**Selecting among crystals that contain niobium by density of states near the Fermi level**

This section identifies which of 11 crystals that contain niobium reaches a density of states near the Fermi level of 0.640 states/eV per atom to within 0.020 states/eV per atom. Each candidate is calculated in turn with PBEsol in the unnamed code.

The mean nearest-neighbour distance of each candidate is known from earlier calculations and is listed below.

| candidate | mean nearest-neighbour distance (Å) |
|---|---|
| NbGa2Ru (I-4m2) | 2.74 |
| NbIr (P4/mmm) | 2.78 |
| TaNbCN (Pmm2) | 2.23 |
| TaNbMo (I4mm) | 2.75 |
| NbAu2 (I4/mmm) | 2.82 |
| Nb2AlC (R3m) | 2.34 |
| NbAl (P-3m1) | 2.82 |
| NbMo (Cmme) | 2.71 |
| TiTaNb2C4 (P4/mmm) | 2.21 |
| ZrHfNb2N4 (I-4m2) | 2.22 |
| HfNbGe4 (F222) | 2.66 |

Earlier results for crystals that contain niobium link a larger mean nearest-neighbour distance to a higher density of states near the Fermi level in most cases, and the candidates are chosen accordingly.

1. As the first candidate, NbAu2 has a density of states near the Fermi level of 0.732 states/eV per atom.
2. To lower the result, we select NbMo, with a smaller mean nearest-neighbour distance of 2.71 Å. Its value is 0.638 states/eV per atom.

It is the crystal that was looked for, and the search ends here.